The aim is to find, among 13 crystals that contain beryllium, one whose band gap is 7.1 eV to within 0.2 eV. Each candidate is calculated in turn with PBEsol+D3(BJ), using GPAW 26.7.0. For the structures, we relied on a prior relaxation with PBEsol.

The table below lists the mean atomic mass of each candidate, which is already known.

<table>
<tr><th>candidate</th><th>structure</th><th>mean atomic mass (u)</th></tr>
<tr><td>ZnBeSe2</td><td>P-4m2</td><td>58.08</td></tr>
<tr><td>ZnBeS2</td><td>P3m1</td><td>34.63</td></tr>
<tr><td>LiBeSb</td><td>P4/nmm</td><td>45.90</td></tr>
<tr><td>ZnBe3Cd2Te3Se3</td><td>P31m</td><td>78.08</td></tr>
<tr><td>BeO</td><td>P4_2/mnm</td><td>12.51</td></tr>
<tr><td>Be2C</td><td>antifluorite</td><td>10.01</td></tr>
<tr><td>MgZn2BeTe4</td><td>P3m1</td><td>84.31</td></tr>
<tr><td>MgBeHg2Te4</td><td>P3m1</td><td>118.11</td></tr>
<tr><td>MgBe2N2</td><td>P-3m1</td><td>14.07</td></tr>
<tr><td>Be4SeS3</td><td>P-43m</td><td>26.40</td></tr>
<tr><td>BeAg2SnSe4</td><td>I-42m</td><td>82.42</td></tr>
<tr><td>MgBeCd2Te4</td><td>P3m1</td><td>96.07</td></tr>
<tr><td>LiBeAs</td><td>P4/nmm</td><td>30.29</td></tr>
</table>

Earlier results for crystals that contain beryllium show that those with a higher mean atomic mass mostly have a smaller band gap, which helps choose where to look next. The first candidate is BeAg2SnSe4, and its band gap comes out as 0.0 eV. Too low a value calls for a lower mean atomic mass. The candidate BeO, with 12.51 u, is calculated next and gives 7.1 eV. This crystal meets the requirement, which finishes the search after two runs.